AlGa4InN6 (P3m1): the strain along [0001] under uniaxial stress needed for a target minimum direct gap

The aim is the strain along [0001] under uniaxial stress at which the minimum direct gap of AlGa4InN6 (P3m1) comes to 1.33 eV, within 0.01 eV. The runs use MS2 in VASP. The crystal structures were relaxed beforehand with PBEsol. The accessible settings are limited to -3, -2, -1 and 0 %.

Run one, at 0 %: 1.10 eV. The opening run, at an extreme setting, gave too low a value. That leaves settings on a single side. Next is -1 %, with a result of 1.18 eV.

A straight line through the last two runs reaches the target at about -2.9 %. The nearest available setting, -3 %, gives 1.33 eV. The value falls within the tolerance, and no further runs are needed.